Which of these 10 crystals that contain yttrium has a volume per atom of 13.37 Å³, within 1.00 Å³? We calculate the volume per atom for one candidate at a time, using r2SCAN in VASP 6.6.1.

For every candidate, the mean atomic mass is known in advance:

```
candidate  structure  mean atomic mass (u)
Y2GaTlO6          R3                    55
YCl3       ReO3 type                    49
LaYO3          P-6m2                    55
YBi3Cl12       Im-3m                    71
YAlBN3          P3m1                    28
YTi2S4I       P4/mmm                    55
YCu5          P6/mmm                    68
Na3SrYSe4      P-43m                    62
Y2Si2O7         C2/m                    31
YSc2Al3N6       P2/m                    29
```

For crystals that contain yttrium, a higher mean atomic mass mostly goes with a larger volume per atom, as earlier results show. That helps us decide which candidate to try. The first candidate is LaYO3, which gives 20.65 Å³. Too high. So we look for a lower mean atomic mass and choose YCl3, at 49 u. Its result is 36.40 Å³. This time the rule of thumb did not work: the result for YCl3 moved away from the target. Other things besides the mean atomic mass matter, and the search goes on. We are above the target, which points to a lower mean atomic mass. The next candidate is YAlBN3, with a mean atomic mass of 28 u, and it gives 11.25 Å³. That is too low, so next we try a crystal with a higher mean atomic mass: Y2Si2O7, whose mean atomic mass is 31 u. It gives 13.04 Å³. This crystal matches the target of 13.37 Å³, so we are done after four runs.